# Finding a desired formation energy among crystals that contain hafnium

Target: a formation energy of -1.26 eV/atom, within 0.08 eV/atom. Candidates: 13 crystals that contain hafnium. Method: PBE in VASP, one candidate per run.

For each candidate, the mean nearest-neighbour distance is known from earlier calculations. The values are as follows.

```
candidate   structure  mean nearest-neighbour distance (Å)
ZrHfN2         P4/mmm                                2.281
HfAg2WO6           C2                                1.983
Zr3HfSe8         R-3m                                2.844
HfTeH2O6          R-3                                1.571
HfCd2GeO6          R3                                2.007
HfSO            P2_13                                2.244
HfNbO4             Pc                                2.074
HfGeO4          P-6m2                                1.809
Ba2ZrHfTe6      P-3m1                                3.092
Zr2HfN3          Pmmn                                2.270
HfZnP2            R3m                                2.440
Ba3HfNb2O9     P4/mmm                                2.241
HfTaN2         P4/mmm                                2.237
```

Among crystals that contain hafnium, those with a larger mean nearest-neighbour distance mostly have a higher formation energy, according to earlier results. The search uses this trend. We start with HfTeH2O6. It gives -1.49 eV/atom. Since the value is too low, we try HfGeO4. Its mean nearest-neighbour distance of 1.809 Å is larger. The result is -2.43 eV/atom. The result for HfGeO4 moved away from the target, against the rule of thumb. So mean nearest-neighbour distance is not all that counts. The search goes on. Since the value is too low, we try HfZnP2. Its mean nearest-neighbour distance of 2.440 Å is larger. The result is -0.41 eV/atom. By a straight line through the last two points, the target lies near a mean nearest-neighbour distance of 2.174 Å. We take HfTaN2, with 2.237 Å, and obtain -1.30 eV/atom. This is the crystal sought. In total, four runs were made.